Take SiGe (Pmma). Which share of Ge replaced by Sn gives it a lattice parameter a of 4.1040 Å, to within 0.0060 Å? We'll find out by running GFN1-xTB in tblite 0.8.0. Runs are possible at 0, 25, 50, 75 and 100 %. That's the full list.

The first run is at 25 %, and it gives 4.0670 Å.

That's too low. One run doesn't tell us which way to go. So we try 50 % next. It gives 4.1022 Å.

Close enough to 4.1040 Å. We can stop.